For CoRh2O4 (spinel), the pressure is sought at which its lattice parameter a comes to 8.4743 Å, within 0.0040 Å, by means of PBE calculations performed with VASP. Calculations are available only at 0, 2, 4 and 6 GPa, so the answer can be given only in terms of these settings.

At 0 GPa, the initial run produces 8.5594 Å. The present value is too high. Given that pressure usually shortens the lattice parameters, the appropriate step is towards 2 GPa, and the run at that setting returned 8.5289 Å. A linear estimate based on the last two runs puts the target near 5.6 GPa. Since the closest setting available is 6 GPa, the run is made there, with a result of 8.4725 Å. The target is met at 6 GPa, where the value comes to 8.4725 Å, and three runs were needed in all.